We search among 8 crystals that contain niobium for a crystal with an effective electron mass of 0.37 mₑ, within 0.05 mₑ. We calculate the effective electron mass for one candidate at a time with PBEsol in the unnamed code.

The table below gives the band gap of every candidate from earlier calculations.

| candidate | structure | band gap (eV) |
|---|---|---|
| TaNbAg2O6 | R3 | 1.7 |
| LiNbS3 | R3c | 0.6 |
| K2TaNbO6 | R3m | 2.1 |
| TaNbH2O6 | R3 | 2.3 |
| Na2TaNbO6 | R3 | 2.7 |
| YScNb2O8 | I-4 | 3.5 |
| K2TaNbO6 | Cm | 2.1 |
| ScNbO4 | I4_1/a | 3.4 |

Among crystals that contain niobium, earlier results indicate that the band gap and the effective electron mass mostly rise together, with a larger band gap pointing to a larger effective electron mass. This guides the search.

The first candidate is K2TaNbO6 (Cm), whose effective electron mass comes out at 0.50 mₑ. This is too high, so we turn to a crystal with a smaller band gap: TaNbAg2O6, with a band gap of 1.7 eV, gives 0.66 mₑ. Against expectation, the result for TaNbAg2O6 is further from the target, so the band gap gives only partial guidance. We keep searching. Since the result is too high, the next candidate has a smaller band gap. LiNbS3 (0.6 eV) gives 0.39 mₑ. With this result inside the tolerance, the search identifies this crystal and concludes after three runs.